This brief seeks the share of B replaced by Ga that brings the volume per atom of CsBSe3 (P2_1/c) to 32.23 Å³ within 0.20 Å³, using PBE in VASP. The available settings are limited to 0, 25, 50, 75 and 100 %.

The first run, at 100 %, gives 35.84 Å³. The first run used a setting at one end of the available range, and its value was too high. Only settings on one side therefore remain, and the next is 50 %, which gives 33.57 Å³. The straight line through the two most recent runs meets the target at about 20 %. At 25 %, the nearest setting, the result is 32.24 Å³. That is close enough to 32.23 Å³, and the search finishes here.